# Which biaxial strain in the (111) plane gives ZnS (zinc blende) the wanted in-plane stress

The target is an in-plane stress of 0.470 GPa for ZnS (zinc blende), within 0.100 GPa, and the setting to find is the biaxial strain in the (111) plane. The runs used CHGNet 0.3.0 in the chgnet package. We can only run the calculations at -1, -0.5, +0.5 and +1 %.

Run one, at −0.5 %: −0.502 GPa.

The value so far is too low. Since more stretching needs more tensile stress, the next run was +0.5 %, which gave 0.416 GPa.

This meets the target of 0.470 GPa within the tolerance, and the search stops after two runs.